A target in-plane stress for In2AsP (R3m) and the biaxial strain in the (0001) plane that yields it

The in-plane stress of In2AsP (R3m) depends on the biaxial strain in the (0001) plane. We look for the biaxial strain in the (0001) plane that gives -2.1 GPa, within 0.4 GPa. For this we run PBEsol calculations in VASP 6.6.1. Only a fixed set of settings is available. These are -3, -1.5, +1.5 and +3 %.

A first run at +1.5 % gives 1.8 GPa. The result so far is too high. We know that more stretching needs more tensile stress. So the next run uses -3 %. It gives -4.1 GPa. By a straight line through the last two points, the target lies at about -1.5 %. We run at -1.5 %, the nearest setting. This gives -2.0 GPa. The value lies within the tolerance. We stop after three runs.